# Search over number of layers for the target ionisation energy of HgI2 (P4_2/nmc)

Runs with r2SCAN+D4 in VASP determine at which number of layers the ionisation energy of HgI2 (P4_2/nmc) equals 6.42 eV, within 0.01 eV. All calculations use structures relaxed beforehand with r2SCAN+D3(BJ). The search is limited to the settings 1, 2, 3 and 5 layers.

Starting at 5 layers, the calculation gives 6.26 eV. The first run uses a setting at the end of the available range and gives a value that is too low. Only settings on one side remain, so the next run uses 3 layers, which gives 6.28 eV. Since the last step did not go far enough, the next run lies beyond it, at 2 layers, and gives 6.30 eV. The result moves toward the target but falls short, so we continue to 1 layer and obtain 6.42 eV. This value falls within the tolerance, and the search concludes.